Question: which biaxial strain in the (010) plane gives VInO3 (Pnma) a density of 6.693 g/cm³, to within 0.010 g/cm³? Runs with the unnamed plane-wave code at the PBEsol level settle it. The calculations are limited to -0.75, 0, +0.75 and +1.5 %.

First result: 6.665 g/cm³, at 0 %.

With the value too low and given that stretching a crystal usually lowers its density, the search continues at -0.75 %: 6.714 g/cm³.

Neither -0.75 % nor 0 %, which are neighbours among the available settings, gives a result within tolerance, although 6.693 g/cm³ lies between the two. The nearest result is 6.714 g/cm³, from -0.75 %. Interpolating linearly gives about -0.43 %.